This section locates, by PBE calculations in the unnamed code, the strain along [11-20] under uniaxial stress for which the mean nearest-neighbour distance of Lu8Te (P-62m) equals 3.184 Å within 0.002 Å. Calculations are available only at -3, -2, -1 and 0 %.

The first run, at 0 %, gives 3.227 Å. The value so far is too high. Since stretching a crystal usually moves its atoms apart, the next run used -2 %, which gave 3.200 Å. A straight line through the two most recent points meets the target near -3.2 %. The run at -3 %, the nearest possible setting, yields 3.185 Å. With this, the search for 3.184 Å is complete after three runs.